We seek the pressure at which the density of AlCo (CsCl type) comes to 6.36 g/cm³, within 0.01 g/cm³. Each run is a calculation with PBE in Quantum ESPRESSO 7.5. Runs are possible at 0, 1.5, 3 and 6 GPa and at no other setting.

Starting at 1.5 GPa, we obtain 6.22 g/cm³. The value so far is too low. It is known that pressure raises the density. The next setting is therefore 3 GPa, on the side this points to. It gives 6.27 g/cm³.

A linear estimate from the last two runs puts the target near 5.7 GPa. We run at 6 GPa, the closest available setting, and obtain 6.36 g/cm³. This value is close enough to the target of 6.36 g/cm³. No further run is needed.